Goal: among 12 crystals that contain gallium, find one with a formation energy of -2.235 eV/atom (tolerance 0.080 eV/atom). Each candidate is calculated separately in GPAW at the RPBE+D3 level.

For each candidate the table gives the mean atomic mass, which is known beforehand.

| candidate | structure | mean atomic mass (u) |
|---|---|---|
| GaInSb2 | P3m1 | 107.0 |
| AlGaO3 | R3c | 28.9 |
| GaTlTeSe | R3m | 120.2 |
| GaSe | rock salt | 74.3 |
| Al2GaInO6 | R3 | 33.5 |
| Ga3As2P | Imm2 | 65.0 |
| GaP | R-3m | 50.3 |
| GaSe | P6_3mc | 74.3 |
| GaInO3 | R32 | 46.5 |
| AlGaIn2O6 | R3 | 42.2 |
| GaP | wurtzite | 50.3 |
| GaP | zinc blende | 50.3 |

Among crystals that contain gallium, a higher mean atomic mass mostly goes with a higher formation energy, according to earlier results. The choice follows this.

1. The first calculation, for GaP (zinc blende), gives -0.440 eV/atom.
2. To bring the value down, AlGaO3 is chosen (mean atomic mass 28.9 u, lower). Result: -2.317 eV/atom.
3. The last two results, joined by a straight line, point to a mean atomic mass of about 29.8 u. Taking Al2GaInO6, at 33.5 u, gives -2.220 eV/atom.

Match found. The search ends with this crystal.